Calculations with MACE-MPA-0+D3(BJ) in MACE are used to identify which of 12 selenium-doped crystals has a substitution energy of 1.434 eV, to within 0.200 eV. They are done one candidate at a time. The change in volume per atom of each candidate is known from earlier calculations and is listed in the following table.

| candidate | crystal structure | defect | change in volume (%) |
|---|---|---|---|
| Si2N2O | Cmc2_1 | Se-doped, cell of 30 atoms | 3.57 |
| BiSb2Te3 | P3m1 | Se-doped, cell of 36 atoms | -0.68 |
| Cs3RbI2Br2 | R-3m | Se-doped, cell of 32 atoms | -0.14 |
| AlGa2AsP2 | P3m1 | Se-doped, cell of 24 atoms | -0.09 |
| AlGa5As2N4 | P3m1 | Se-doped, cell of 36 atoms | 4.72 |
| MgBr2 | CdI2 type | Se-doped, −0.5% biaxial strain in the (0001) plane, cell of 27 atoms | 2.16 |
| ZrNCl | R-3m | Se-doped, cell of 24 atoms | 1.82 |
| GaIn7As8 | Pmm2 | Se-doped, cell of 32 atoms | 0.47 |
| Al2In4Sb5P | P3m1 | Se-doped, cell of 36 atoms | -0.89 |
| Al2AsP | R3m | Se-doped, cell of 52 atoms | -0.31 |
| Na3InP2O8 | C2/m | Se-doped, cell of 42 atoms | 4.06 |
| LiInAsCl | R3m | Se-doped, cell of 28 atoms | -0.07 |

Earlier results for selenium-doped crystals show that those with a larger change in volume per atom mostly have a higher substitution energy. This guides the choice of the next candidate. For Se-doped AlGa2AsP2, taken first, the result is -0.312 eV. This is too low, so a crystal with a larger change in volume per atom is chosen next: Se-doped ZrNCl, with a change in volume per atom of 1.82 %. It gives 1.848 eV. Too high. We move to a smaller change in volume per atom and take Se-doped GaIn7As8, whose change in volume per atom is 0.47 %. The result is -0.148 eV. The rule guiding the search and the values computed so far both point to a change in volume per atom from 0.47 % to 1.82 %. Every candidate not yet tried lies outside this interval. The search therefore ends after three runs, with Se-doped ZrNCl closest at 1.848 eV.